This search concerned the biaxial strain in the (11-20) plane needed for LiHF2 (R-3m) to reach a band gap of 8.117 eV, within 0.020 eV. The band gap was calculated with PBEsol, using VASP 6.6.1. Runs could be performed only at 0, +1.5, +3 and +4.5 %.

The search began at +3 %, which gave 7.852 eV.
Too low a value had been obtained, and with only one run the direction was unclear. At +4.5 %, the second run gave 7.711 eV.
A linear estimate from the last two runs put the target at about +0.2 %, so the next run was made at the nearest available setting, 0 %. It gave 8.120 eV.
That value was close enough to 8.117 eV, and no further runs were made. In total the search took three runs.